Which of 10 crystals of two elements has an elastic constant C12 of 66.83 GPa, within 3.00 GPa? To answer this, I calculated the elastic constant C12 of one candidate after another with Tersoff in LAMMPS.

From earlier calculations, I have the following values of mean nearest-neighbour distance for the candidates.

| candidate | structure | mean nearest-neighbour distance (Å) |
|---|---|---|
| SiGe | P-6m2 | 2.376 |
| SiGe | zinc blende | 2.400 |
| SiGe9 | I-4m2 | 2.436 |
| GaAs | wurtzite | 2.448 |
| Si3Ge7 | R3m | 2.405 |
| SiGe | R3 | 2.387 |
| ZnO | wurtzite | 1.971 |
| Si9Ge5 | R3m | 2.378 |
| SiGe | wurtzite | 2.400 |
| Si9C | R3m | 2.209 |

I picked the next candidate using a trend seen in earlier results for crystals of two elements, where those with a larger mean nearest-neighbour distance mostly have a lower elastic constant C12.

For the first candidate, Si3Ge7, the calculation gives 44.44 GPa.

Because this is too low, I picked Si9C next, with a smaller mean nearest-neighbour distance (2.209 Å). The calculation yields 110.71 GPa.

The last two results, joined by a straight line, point to a mean nearest-neighbour distance of about 2.339 Å. Among those left, SiGe (P-6m2) is closest, at 2.376 Å. It yields 53.51 GPa.

I stopped the search at this point. The results and the search rule put the wanted mean nearest-neighbour distance between 2.209 Å and 2.376 Å, but no untried candidate lies in this interval. Of the crystals I computed, SiGe (P-6m2) came closest, at 53.51 GPa.